Calculations with PBE, performed in SIESTA 5.4.2, are used to determine the biaxial strain in the (0001) plane at which GaInSbP (P3m1) attains a volume per atom of 28.838 Å³, within 0.050 Å³. Calculations can be carried out only at the following settings: -0.5, 0, +0.5 and +1 %.

At 0 %, the first run yields 28.518 Å³. At this stage the result was too low. It is known that stretching a crystal usually gives it more volume. Accordingly, the search moved to +0.5 %, where the calculated value was 28.742 Å³.

The change was in the right direction but insufficient. Continuing to +1 % gives 28.969 Å³. The target value, 28.838 Å³, falls between the results for +0.5 % and +1 %, which are neighbouring settings. Neither result lies within the tolerance, and the search therefore found no suitable setting. The setting +0.5 % comes closest, with 28.742 Å³, and a linear estimate places the target near +0.71 %.